The runs below search 9 crystals of space group Pmmm that contain gold for one with a maximum zone-centre phonon frequency without LO shift of 159.2 cm⁻¹, within 10.0 cm⁻¹. Candidates are taken in turn, and each is calculated with MACE-MPA-0 in MACE 0.3.16.

Earlier calculations give the mean nearest-neighbour distance of each candidate, and these values are listed in the following table.

| candidate | mean nearest-neighbour distance (Å) |
|---|---|
| Ta2CuAu | 2.75 |
| Mn2Ni4AuPd | 2.62 |
| AlCu2Au | 2.60 |
| LiTa2Au | 2.68 |
| MgTa2Au | 2.78 |
| AlAuPt10P2 | 2.52 |
| Ta2AuPd | 2.80 |
| Ba2LaAu3O7 | 2.24 |
| Ta2AgAu | 2.83 |

For crystals of space group Pmmm that contain gold, earlier results show that the mean nearest-neighbour distance and the maximum zone-centre phonon frequency without LO shift mostly move in opposite directions, with a larger mean nearest-neighbour distance usually meaning a lower maximum zone-centre phonon frequency without LO shift. This pattern guided which candidates were tried. The first candidate is LiTa2Au, which gives 413.4 cm⁻¹. Being above the target, this calls for a larger mean nearest-neighbour distance. The next candidate is therefore Ta2AgAu, whose mean nearest-neighbour distance of 2.83 Å leads to 163.0 cm⁻¹. That result matches the target of 159.2 cm⁻¹, so this crystal is the one that was sought.